### Finding the biaxial strain in the (0001) plane that gives Ti3Co3SiGe2 (P-6) a chosen density

Which biaxial strain in the (0001) plane yields a density of 7.126 g/cm³ (within 0.010 g/cm³) for Ti3Co3SiGe2 (P-6)? We answer with PBEsol calculations in VASP. Only -2, -1, 0, +1 and +2 % are available as settings for the runs.

At 0 %, the first calculation yields 6.982 g/cm³. We know that stretching a crystal usually lowers its density. With the current value too low, this points to -2 %, which yields 7.127 g/cm³. That is close enough to the target 7.126 g/cm³, and the search ends. It takes two runs in total. An interpolation between the runs gives about -1.99 % for exactly 7.126 g/cm³.